Which of 16 crystals of space group P31m that contain carbon has a formation energy of 0.3471 eV/atom, within 0.0500 eV/atom? The formation energy is calculated for one candidate at a time. The calculations use PBEsol in VASP 6.6.1. Earlier calculations give the volume per atom of each candidate. The table lists them.

| candidate | volume per atom (Å³) |
|---|---|
| Si3Ge2PbC6 | 12.0 |
| Al2InSi3C3N3 | 11.1 |
| SiSn5C6 | 14.8 |
| Si2SnC | 17.2 |
| Zn3SiGe2C3S3 | 14.6 |
| Ta4CN | 13.3 |
| SiGe5Sn3C9 | 13.0 |
| AlIn2Si3C3N3 | 11.8 |
| ZrMoC | 14.0 |
| Ta2Nb3WC3N3 | 10.5 |
| Ta2WMo3C3N3 | 10.2 |
| TaVCN | 9.9 |
| GeSiC2 | 11.5 |
| AlMoC | 11.8 |
| Si5SnC6 | 11.1 |
| TaNb5C3N3 | 10.7 |

Earlier results for crystals of space group P31m that contain carbon show a trend. Those with a larger volume per atom mostly have a higher formation energy. This guides the choice.

The first calculation is for TaNb5C3N3. It gives a formation energy of -0.9808 eV/atom. The result is below the target. A crystal with a larger volume per atom is needed. Zn3SiGe2C3S3 has a volume per atom of 14.6 Å³, and it gives -0.0556 eV/atom. The value falls short. So the search moves to a larger volume per atom. Next is Si2SnC, with 17.2 Å³. It yields 0.3240 eV/atom. The search ends here. This crystal is the one sought.